At which pressure does the density of P (Pm-3m) come to 3.706 g/cm³, within 0.010 g/cm³? Calculations with r2SCAN+D3(BJ) in GPAW 26.7.0 answer this. Only the settings 0, 2.5, 5 and 10 GPa are available for this search.

The first run, at 5 GPa, gives 3.769 g/cm³. So far the result is too high, and pressure raises the density. The next run therefore uses 0 GPa and yields 3.631 g/cm³. A linear estimate from the last two runs puts the target near 2.7 GPa. The run at 2.5 GPa, the closest setting available, gives 3.701 g/cm³. This result is close enough to 3.706 g/cm³, and the search ends after three runs.